Our question concerns CoCuAgSn (Pmmm): which shear strain between [010] and [100] yields a mean nearest-neighbour distance of 2.5824 Å within 0.0040 Å? We proceed by running PBEsol+SOC calculations in VASP 6.6.1. Since calculations could be done at 0, +1.5, +3 and +4.5 % only, the question must be answered among these values.

At +4.5 %, the starting point, the result is 2.5748 Å.

The first run used a setting at the end of the available range, and its result was too low. Only settings on one side therefore remain, and the next to try is +3 %, which gives 2.5945 Å. No available setting meets the tolerance. The neighbouring settings +3 % and +4.5 % bracket 2.5824 Å, yet both miss it. +4.5 % comes closest, with 2.5748 Å, and linear interpolation puts the target at roughly +3.9 %.